# Finding the biaxial strain in the (110) plane that gives Sr2HfTiO6 (I4/m) a wanted minimum direct gap

At which biaxial strain in the (110) plane does the minimum direct gap of Sr2HfTiO6 (I4/m) reach 2.70 eV, within 0.01 eV? We answer this with PBEsol calculations in Quantum ESPRESSO. The choice is limited to 0, +1, +2 and +3 %, the only settings at which runs can be made.

The first run, at +1 %, gives 2.76 eV. We are too high, and a single run says nothing about the direction. So we also run at +3 %, which gives 2.63 eV. A linear estimate from the last two runs points to about +1.9 %, so we run at +2 %, the closest setting, and get 2.70 eV. The result is within the tolerance, so no more runs are needed. The search took three runs.

For reference, the table gives every run in the order in which it was done.

```
strain (%)  minimum direct gap (eV)
1                              2.76
3                              2.63
2                              2.70
```